I looked for a crystal among 12 crystals of space group R3m with a minimum direct gap of 3.96 eV, within 0.20 eV, calculating the minimum direct gap for one candidate at a time with PBEsol in Quantum ESPRESSO 7.5.

Each candidate's volume per atom was already available from earlier calculations. I list them here.

| candidate | volume per atom (Å³) |
|---|---|
| BaCO3 | 14.7 |
| BaSrNCl | 24.5 |
| LiAlTe2 | 29.1 |
| Pb2ClF3 | 20.5 |
| Zn5Te2S3 | 22.5 |
| TiSi3C4 | 10.9 |
| Al4CdAs4S | 23.2 |
| AlN | 10.5 |
| AlBSbAs | 20.5 |
| SnC | 15.9 |
| AlCdSbS | 26.8 |
| Zr4NiPt3Ge4 | 18.5 |

In earlier results for crystals of space group R3m, the ones whose volume per atom is larger mostly have a minimum direct gap that is smaller. This trend, which I apply only within crystals of space group R3m, guided the choice.

Starting with SnC, I obtain 0.88 eV.

The value is below the target. Moving to a smaller volume per atom, I calculated TiSi3C4, whose volume per atom is 10.9 Å³, and found 1.54 eV.

To raise the result, I turned to AlN, which has a smaller volume per atom of 10.5 Å³. Its result is 4.05 eV.

This crystal is therefore the one I was looking for.